Among 14 crystals that contain sulfur, which one reaches a Debye temperature of 134.43 K, within 10.00 K? Candidates are calculated one by one with PET-OMat-S in UPET. The mean atomic mass is already known for every candidate, as listed below.

```
candidate	mean atomic mass (u)
FeSeS (P2/m)	55.63
Cd5Se4S (R3m)	91.00
Zn4CdS5 (R3m)	53.42
BeHg2S3 (Imm2)	84.40
Cu2B2Te3S (C2)	70.45
Be2Cd5S7 (R3m)	57.46
MnS (rock salt)	43.50
AlAgSeS (Cc)	61.47
LiTiS2 (R-3m)	29.73
NiS (NiAs type)	45.38
Mg3Hg3SeS5 (P3m1)	76.16
Zn2Cr3AlS8 (R-3m)	40.73
CsLi2AuS2 (C2/m)	67.98
CdSnTeS (R3m)	97.69
```

Going by earlier results for crystals that contain sulfur, those with a higher mean atomic mass mostly have a lower Debye temperature. This guides which one to try. For MnS, the first candidate, the calculation gives 435.56 K. Too high. Moving to a higher mean atomic mass, the next candidate is Cd5Se4S at 91.00 u, giving 188.36 K. That is too high, so a crystal with a higher mean atomic mass comes next: CdSnTeS, whose mean atomic mass is 97.69 u. It gives 136.36 K. With that, the search is over, since this crystal meets the target within tolerance.